PBEsol calculations in VASP 6.6.1 are used to identify, among 9 crystals of space group P6/mmm, a crystal whose transverse speed of sound equals 4.241 km/s within 0.200 km/s. One candidate is calculated at a time.

Values of the mean nearest-neighbour distance from earlier calculations are given below for all candidates.

| candidate | mean nearest-neighbour distance (Å) |
|---|---|
| YCo3B2 | 2.1948 |
| YAg2 | 2.8635 |
| VB2 | 1.9081 |
| LaCu2 | 2.6800 |
| CaZn5 | 2.6572 |
| NbB2 | 2.0010 |
| TaAl2 | 2.6427 |
| LaPd5 | 2.7300 |
| TaB2 | 1.9969 |

In previous results for crystals of space group P6/mmm, the mean nearest-neighbour distance and the transverse speed of sound tend to move in opposite directions, so a larger mean nearest-neighbour distance is taken to indicate a lower transverse speed of sound when candidates are selected. The search begins with LaPd5, for which a transverse speed of sound of 2.283 km/s is calculated. A smaller mean nearest-neighbour distance is sought next because the value is too low, and YCo3B2, with a mean nearest-neighbour distance of 2.1948 Å, gives 4.178 km/s. This result is within the tolerance, so this crystal was identified as the one sought.